# Density of Ni2SiO4 (spinel) as a function of biaxial strain in the (111) plane

At which biaxial strain in the (111) plane does the density of Ni2SiO4 (spinel) come to 5.23 g/cm³, within 0.01 g/cm³? Calculations with MACE-MPA-0 in MACE 0.3.16 give the answer. Calculations are available only at the following settings: -2.4, -1.2, 0, +1.2 and +2.4 %.

At 0 %, the first run gives 5.16 g/cm³. The value so far is too low. Since stretching a crystal usually lowers its density, the next run moves to -2.4 %, which gives 5.30 g/cm³. The last two runs, joined by a straight line, point to about -1.2 %. The nearest available setting is -1.2 %. It gives 5.23 g/cm³. This meets the target within the tolerance. In total the search took three runs.

The table below lists every run described above, in the order in which it was made.

| strain (%) | density (g/cm³) |
|---|---|
| 0 | 5.16 |
| -2.4 | 5.30 |
| -1.2 | 5.23 |